**Setting the electron affinity of CdSe (zinc blende) by varying the thickness of a film with (110) faces**

This part of the report searches for the thickness of a film with (110) faces that gives CdSe (zinc blende) an electron affinity of 4.35 eV, within 0.02 eV, based on calculations with PBE+D3(BJ) in Quantum ESPRESSO. Before these calculations, the structures of the crystals had been relaxed with a different method, PBEsol. Only the settings 6.4, 8.6, 10.7 and 12.9 Å were available for the runs.

At 6.4 Å, the first calculation gives 4.07 eV.
A value below the target was obtained in the first run, which used a setting at one end of the range. The search is therefore continued on the one remaining side, with 10.7 Å. The result is 4.35 eV.
As this falls within the allowed deviation from 4.35 eV, the search stopped here, having taken two runs in total.